VPtSi (P6_3/mmc): biaxial strain in the (0001) plane required for a target strain normal to the plane

At which biaxial strain in the (0001) plane does the strain normal to the plane of VPtSi (P6_3/mmc) come to 1.35 %, within 0.30 %? This is determined with CHGNet 0.3.0 in the chgnet package. Calculations are available only at -1.5, -0.75, +0.75 and +1.5 %.

A first run at +0.75 % gives -1.53 %. The current value is too low, and a crystal that is stretched in a plane usually gets thinner across it. Accordingly, -1.5 % is tried next and yields 3.61 %. From a straight line through the last two results, the target lies at about -0.51 %. We run at -0.75 %, the nearest setting available, and obtain 1.55 %. The target of 1.35 % is thus met within tolerance, after three runs.